## Which of the crystals of the CsCl type meets the bulk modulus requirement

We search 12 crystals of the CsCl type for a bulk modulus of 37.59 GPa within 6.00 GPa, running PET-OMat-S in UPET on one candidate after another.

Earlier calculations give the mean nearest-neighbour distance of each candidate, as listed below.

<table>
<tr><th>candidate</th><th>mean nearest-neighbour distance (Å)</th></tr>
<tr><td>InCo</td><td>2.7060</td></tr>
<tr><td>YMg</td><td>3.2887</td></tr>
<tr><td>BaHg</td><td>3.6578</td></tr>
<tr><td>LiIn</td><td>2.9499</td></tr>
<tr><td>AlCo</td><td>2.4692</td></tr>
<tr><td>LiPb</td><td>3.0888</td></tr>
<tr><td>GaFe</td><td>2.5060</td></tr>
<tr><td>FeCo</td><td>2.4614</td></tr>
<tr><td>HfCo</td><td>2.7349</td></tr>
<tr><td>PdSi</td><td>2.6459</td></tr>
<tr><td>GaCo</td><td>2.4965</td></tr>
<tr><td>CePt</td><td>3.0945</td></tr>
</table>

The choice draws on earlier results for crystals of the CsCl type: where the mean nearest-neighbour distance is larger, the bulk modulus is mostly lower.

The search begins with FeCo. Its bulk modulus comes out at 178.54 GPa. Too high. The next choice is CePt, with a larger mean nearest-neighbour distance of 3.0945 Å, and it returns 85.67 GPa. A linear estimate places the target at about 3.4223 Å in mean nearest-neighbour distance, so we run YMg, whose mean nearest-neighbour distance of 3.2887 Å is nearest. The result is 39.80 GPa. That value meets the target, which identifies this crystal and ends the search.